### Adjusting the share of Se replaced by S to set the lattice parameter b of WMoSe4 (single layer)

The search concerned WMoSe4 (single layer): at which share of Se replaced by S would its lattice parameter b be 5.5712 Å, within 0.0100 Å? It was carried out with SevenNet-0 in SevenNet 0.13.0. No settings other than 0, 25, 50, 75 and 100 % could be used for the runs.

At 0 %, the first calculation yielded 5.7577 Å. The first run used the extreme setting at one end of the available range, and its value was already too high. Only settings on one side of it could therefore bring the value down, and the next run used 50 %, which gave 5.6100 Å. The value had moved the right way but not far enough. The next run was made further along, at 75 %, and gave 5.5743 Å. This result met the target of 5.5712 Å within the tolerance, which ended the search after three runs.